Which biaxial strain in the (001) plane gives Cu3AsS4 (P-43m) a volume per atom of 18.22 Å³, within 0.02 Å³? We answer this with r2SCAN calculations in GPAW 26.7.0. Runs are available at -2.4, -1.6, -0.8 and 0 % and at no other setting, so the answer must be one of these.

We begin at 0 %, which gives 18.32 Å³.

So far the result is too high. We know that stretching a crystal usually gives it more volume. This points us to -0.8 %, and the run there gives 18.22 Å³.

The result matches 18.22 Å³ within the tolerance, which ends the search.